**Search for the biaxial strain in the (001) plane that gives CuAu (P4/mmm) a target density**

Target: a density of 15.645 g/cm³ for CuAu (P4/mmm), within 0.005 g/cm³, reached by adjusting the biaxial strain in the (001) plane. Each run is an LDA calculation in the unnamed code. Calculations are possible at -1, -0.5, 0, +0.5 and +1 % and at no other setting.

A first run at 0 % gives 15.694 g/cm³. So far the result is too high. It is known that stretching a crystal usually lowers its density. The next setting was therefore +0.5 %, which gave 15.661 g/cm³.

The last change moved toward the target without reaching it. At +1 %, further along, 15.648 g/cm³ is obtained. With this, the target of 15.645 g/cm³ is matched within the tolerance. The search ends here.